The target was a minimum direct gap of 3.48 eV, within 0.10 eV, and the candidates were 12 crystals that contain lithium. I calculated them one at a time with LDA in VASP. The structures were not relaxed in these runs, as that had already been done with PBE.

The mean atomic mass of each candidate was already known and is listed below.

<table>
<tr><th>candidate</th><th>structure</th><th>mean atomic mass (u)</th></tr>
<tr><td>Li2TaAsO6</td><td>R-3</td><td>36.57</td></tr>
<tr><td>LiInTe2</td><td>I-42d</td><td>94.24</td></tr>
<tr><td>LiTaO3</td><td>R3c</td><td>47.18</td></tr>
<tr><td>LiTi2AlO6</td><td>Pmm2</td><td>22.57</td></tr>
<tr><td>Li2TaPO6</td><td>R-3</td><td>32.18</td></tr>
<tr><td>Li2TaNbSe6</td><td>R3</td><td>76.16</td></tr>
<tr><td>LiScIr4O8</td><td>F-43m</td><td>67.77</td></tr>
<tr><td>LiGeBO4</td><td>I-4</td><td>22.05</td></tr>
<tr><td>LiInSe2</td><td>I-42d</td><td>69.93</td></tr>
<tr><td>CaLi2Si2O6</td><td>R-3</td><td>18.74</td></tr>
<tr><td>Li2TaSbO6</td><td>R-3</td><td>41.26</td></tr>
<tr><td>LiTi2BiO6</td><td>P4/mmm</td><td>40.76</td></tr>
</table>

Among crystals that contain lithium, earlier results showed mean atomic mass and minimum direct gap mostly moving in opposite directions: a higher mean atomic mass usually meant a smaller minimum direct gap. This guided the choice.

My first pick was LiTi2AlO6, with a result of 3.11 eV. The result was below the target, so the next candidate needed a lower mean atomic mass. I chose CaLi2Si2O6 (18.74 u), which gave 3.45 eV. Since that was close enough to 3.48 eV, this crystal was the one sought.